Using BLYP in SIESTA, candidates among 9 crystals of space group C2/m are calculated one by one until one has a band gap within 0.100 eV of 2.411 eV. Given data: the volume per atom of every candidate, taken from earlier calculations.

```
candidate  volume per atom (Å³)
ZrTiW2C4                 11.448
V2CuO6                   13.421
Li2AgCl3                 20.095
Ga4GeO8                  11.866
V2CdO6                   15.139
Li2AgH3                   9.439
Nb2O5                    14.756
Li2AgBr3                 23.939
Co3Cu                    11.635
```

For crystals of space group C2/m, earlier results suggest that a larger volume per atom mostly comes with a larger band gap. The candidates are picked with this in mind. The search begins with V2CuO6, which gives 0.477 eV. To bring the value up, Li2AgCl3 is taken next, since its volume per atom is larger (20.095 Å³). The result is 3.081 eV. Too high. Next is V2CdO6, chosen for its smaller volume per atom of 15.139 Å³, and it gives 2.391 eV. Result: V2CdO6 has the sought value, 2.391 eV, found after three runs.